The strain along [111] under uniaxial stress is sought at which KMgH3 (cubic perovskite) has a mean nearest-neighbour distance of 2.161 Å, within 0.001 Å, using calculations with PBEsol in SIESTA 5.4.2. No settings other than -2.25, -1.5, -0.75 and 0 % were accessible to the calculations.

The search starts at 0 %, which gives 2.170 Å. The result is too high, and because stretching a crystal usually moves its atoms apart, the search moves to −0.75 %, where the value is 2.165 Å.

A straight line through the last two runs reaches the target at about −1.35 %. The nearest available setting, −1.5 %, gives 2.159 Å. The target of 2.161 Å lies between the results for the neighbouring settings −1.5 % and −0.75 %, yet neither comes within the tolerance. The closer is −1.5 %, with 2.159 Å, and a straight line between the two results reaches the target at about −1.25 %.